For Ga8Se5S3 (P3m1), the mean nearest-neighbour distance depends on pressure. Which value gives 2.392 Å, within 0.001 Å? HSE06+D3 calculations in VASP 6.6.1 decide. For this search, the available settings are 0, 0.5, 1 and 2 GPa. Values in between cannot be calculated.

Run one is at 0 GPa. It yields 2.410 Å. We know that pressure usually brings the atoms closer together. The current value is too high. This points to 0.5 GPa as the next setting. The result is 2.405 Å. By a straight line through the last two points, the target lies at about 1.80 GPa. The run at 2 GPa, the nearest setting, gives 2.392 Å. This is within the tolerance. The search ends.

Below, the same runs are shown as a table, from first to last.

| pressure (GPa) | mean nearest-neighbour distance (Å) |
|---|---|
| 0 | 2.410 |
| 0.5 | 2.405 |
| 2 | 2.392 |